# Selecting from crystals of three elements a crystal of given minimum direct gap

To identify, among 13 crystals of three elements, a crystal with a minimum direct gap of 0.8 eV to within 0.1 eV, vdW-DF-cx calculations in SIESTA 5.4.2 are carried out for one candidate after another. Structural relaxation had been carried out in advance with rev-vdW-DF2. For each candidate, the mean atomic mass is available beforehand, as shown below.

```
candidate  structure  mean atomic mass (u)
GeSb4Te7       P-3m1                   121
GaInTe2         P3m1                   110
WMoS4          P-6m2                    68
Ge2PBr        Pmn2_1                    64
GeSnSe2         Pma2                    87
W2TeSe3         C2/m                   122
In2BrCl         Amm2                    86
Mn4Te3Se        P4mm                    85
Ge2TeSe       P2_1/m                    88
Ge2SeS        Pmc2_1                    64
Ge2TeSe       Pmc2_1                    88
GeSnO2          Pma2                    56
Mo4Te7S           Cm                   109
```

In earlier results for crystals of three elements, the mean atomic masses and minimum direct gaps have mostly moved in opposite directions, a higher mean atomic mass usually meaning a smaller minimum direct gap. The selection follows this pattern.

The calculation for In2BrCl, the first candidate, yields 1.4 eV. As the result exceeds the target, the next candidate should have a higher mean atomic mass. Mo4Te7S, with 109 u, yields 0.8 eV. This is the crystal that was looked for, and no further candidates need be examined.